For Zn3SO2 (Imm2), the density depends on pressure. Which value gives 5.442 g/cm³, within 0.020 g/cm³? PET-OMAD-S calculations in UPET decide. Only a limited set of settings is available. It consists of 0, 3, 6 and 12 GPa.

We start at 3 GPa. The result is 5.314 g/cm³. Here the result is too low. It is known that pressure raises the density. Following this, we try 6 GPa. It yields 5.436 g/cm³. It meets the tolerance. In total the search took two runs.